A target work function among films that contain silicon

Among 10 films that contain silicon, the aim is to find one with a work function of 4.52 eV, within 0.04 eV. The work function is calculated with r2SCAN in the unnamed plane-wave code, one candidate at a time.

The mean nearest-neighbour distance of every candidate is known from earlier calculations. The following table collects these values.

```
candidate	crystal structure	film	mean nearest-neighbour distance (Å)
Sc2Pt3Si2(010)	Pbam	13.0 Å	2.53
Co2CuAuSi4(010)	–	11 Å, Au at the surface	2.30
ThCoSi3(100)	I4mm	6.2 Å	2.40
TiTa2Si2(100)	P4/mbm	9.9 Å	2.51
ThCu2Si2(100)	P4/nmm	4.1 Å	2.45
ThSi2(110)	I4_1/amd	7.2 Å	2.62
CoIrSiGe(100)	P2_1	18.4 Å	2.32
Si7C(010)	Cm	9.1 Å	2.10
WMoSi4(100)	Cmmm	4.6 Å	2.51
Ni3Si(311)	Cu3Au type	5.2 Å	2.31
```

Among films that contain silicon, a larger mean nearest-neighbour distance mostly goes with a smaller value of the work function, according to earlier results. The search uses this relation.

The first candidate is ThCu2Si2(100). Its work function comes out as 4.10 eV.

Too low a value calls for a smaller mean nearest-neighbour distance. The candidate Co2CuAuSi4(010), with 2.30 Å, is calculated next and gives 4.22 eV.

The target lies above this value. The next crystal should have a smaller mean nearest-neighbour distance, and Si7C(010), at 2.10 Å, is chosen. Its result is 5.00 eV.

The search ends without a match. The results so far and the rule that guided the search put the mean nearest-neighbour distance of the wanted crystal between 2.10 Å and 2.30 Å. None of the untried candidates falls in that range. The closest result was that of Co2CuAuSi4(010), at 4.22 eV.